Task: find the pressure at which TiTaSi4 (F222) has a density of 7.08 g/cm³, give or take 0.03 g/cm³. Each run uses MACE-MPA-0 in MACE. Runs are only possible at 0, 4, 8, 12 and 16 GPa.

Run one, at 0 GPa, returns 6.57 g/cm³.

So far the value is too low. Since pressure raises the density, the search moves to 8 GPa. The result is 6.85 g/cm³.

On a straight line through the last two results, the target lies at about 14.6 GPa. At 16 GPa, the nearest available setting, we get 7.09 g/cm³.

That is close enough to 7.08 g/cm³. The search stops after three runs.